Using PET-OMat-S in UPET, we calculated the elastic constant C11 of one candidate at a time, looking among 9 crystals that contain aluminium for a value of 205.75 GPa within 10.00 GPa. The mean nearest-neighbour distance of each candidate was already known from earlier calculations and is listed below.

```
candidate           mean nearest-neighbour distance (Å)
AlMoN2 (P-3m1)                                    2.067
Al4Ni3Cu2Ru (P3m1)                                2.415
AlNi (CsCl type)                                  2.499
Al4PN3 (P-43m)                                    2.005
AlGaIn2Sb4 (P3m1)                                 2.759
AlB4PN4 (R3m)                                     1.631
AlFeAu2O4 (R-3m)                                  1.995
Al2CuAg (R3m)                                     2.656
HfZn2Al (P4/mmm)                                  2.849
```

Among crystals that contain aluminium, earlier results showed that the elastic constant C11 was mostly lower where the mean nearest-neighbour distance was larger. The search followed this trend.

A first run was made for HfZn2Al, giving 162.41 GPa.

Since the value was below the target, the search moved to a smaller mean nearest-neighbour distance with AlGaIn2Sb4, at 2.759 Å, which gave 69.20 GPa.

The rule of thumb failed for AlGaIn2Sb4, whose result moved away from the target. Since mean nearest-neighbour distance evidently did not settle the matter alone, we carried on. Since the value was below the target, the search moved to a smaller mean nearest-neighbour distance with Al4Ni3Cu2Ru, at 2.415 Å, which gave 199.03 GPa.

The result was within the tolerance of the target, which identified this crystal as the one sought.